## Search among crystals of two elements for a target volume per atom

Using PBEsol in the unnamed plane-wave code, we calculate the volume per atom of 11 crystals of two elements one by one until one reaches 16.03 Å³ within 0.50 Å³. The mean atomic mass of each candidate is already known:

```json
[
  {"candidate": "NiO2", "structure": "R-3m", "mean atomic mass (u)": 30.23},
  {"candidate": "PtSb2", "structure": "fluorite", "mean atomic mass (u)": 146.20},
  {"candidate": "ZnS", "structure": "rock salt", "mean atomic mass (u)": 48.72},
  {"candidate": "Ti5Si", "structure": "R32", "mean atomic mass (u)": 44.57},
  {"candidate": "NiGe", "structure": "Pnma", "mean atomic mass (u)": 65.66},
  {"candidate": "MnS", "structure": "wurtzite", "mean atomic mass (u)": 43.50},
  {"candidate": "SrO", "structure": "Amm2", "mean atomic mass (u)": 51.81},
  {"candidate": "AlNi", "structure": "CsCl type", "mean atomic mass (u)": 42.84},
  {"candidate": "TaAs", "structure": "I4_1md", "mean atomic mass (u)": 127.94},
  {"candidate": "K2Se", "structure": "antifluorite", "mean atomic mass (u)": 52.39},
  {"candidate": "SnO", "structure": "CsCl type", "mean atomic mass (u)": 67.35}
]
```

Earlier results show that for crystals of two elements the mean atomic mass and the volume per atom mostly rise together: a higher mean atomic mass, a larger volume per atom. The choice follows this rule.

K2Se comes first and gives 36.72 Å³. Above target. The next candidate, NiO2, has a lower mean atomic mass of 30.23 u and gives 11.00 Å³. The last two results, joined by a straight line, point to a mean atomic mass near 34.56 u. Among those left, AlNi at 42.84 u is closest, and it gives 11.72 Å³. Too low. We move to a higher mean atomic mass and take SrO (51.81 u), which gives 17.00 Å³. A linear estimate from the last two results places the target near a mean atomic mass of 50.16 u. The closest remaining candidate is ZnS, at 48.72 u, which gives 15.80 Å³. With the target, 16.03 Å³, met, this is the crystal sought. The search ends after five runs.